We look for a crystal among 11 crystals that contain molybdenum whose formation energy is -0.7899 eV/atom, to within 0.0300 eV/atom. Each candidate is calculated in turn, using r2SCAN in VASP 6.6.1. Earlier calculations provide one mean nearest-neighbour distance per candidate. The table lists these values.

| candidate | mean nearest-neighbour distance (Å) |
|---|---|
| Al5AgWMo (P4/mmm) | 2.722 |
| MoSn3S8 (R-3m) | 2.499 |
| VMo3Si4Ge4 (Imm2) | 2.607 |
| Al7Rh3WMo (P312) | 2.625 |
| TaVMoO8 (Cm) | 1.788 |
| Mo6BC3 (Amm2) | 2.266 |
| TiMo2SnS8 (C2/m) | 2.431 |
| Nb3Pt2Mo3 (R32) | 2.608 |
| ZrMo2 (cubic Laves) | 2.842 |
| WMo2N3 (C2/m) | 2.169 |
| Al5Mo (P6_322) | 2.736 |

Among crystals that contain molybdenum, a larger mean nearest-neighbour distance mostly goes with a higher formation energy. The search uses this rule to choose the next candidate. The first candidate is VMo3Si4Ge4. Its formation energy comes out as -0.2329 eV/atom. Too high, so we move to a smaller mean nearest-neighbour distance. The candidate is TiMo2SnS8, at 2.431 Å. The calculation yields -0.7822 eV/atom. The tolerance is met by this crystal. The search took two runs in total.